### Screening crystals of two elements for a wanted minimum direct gap

Here there are 12 crystals of two elements, and the goal is the one whose minimum direct gap comes to 4.955 eV, within 0.200 eV. Each candidate is calculated separately with PBE0@PBE, using GPAW. The crystal structures were relaxed beforehand with rev-vdW-DF2, and these calculations start from those structures.

For every candidate the mean atomic mass is already known, and here it is:

```
candidate  structure  mean atomic mass (u)
Sb2Se3          Pnma                 96.09
BN             P-6m2                 12.41
SnBr2           Pnma                 92.84
GeI2            R-3m                108.81
GeF2          rutile                 36.88
BN         NiAs type                 12.41
BP             P-6m2                 20.89
GaN            P-6m2                 41.87
BN          wurtzite                 12.41
InBr            Cmcm                 97.36
PbO           P4/nmm                111.60
WS2         P6_3/mmc                 82.65
```

For crystals of two elements, earlier results show that the mean atomic mass and the minimum direct gap mostly move in opposite directions, with a higher mean atomic mass going along with a smaller minimum direct gap, and that guides the search. The first candidate is Sb2Se3, with a minimum direct gap of 1.890 eV. The value is too low. The next choice is therefore GeF2, which has a lower mean atomic mass of 36.88 u, and its result is 4.939 eV. This is the one we wanted, and the search ends after two runs.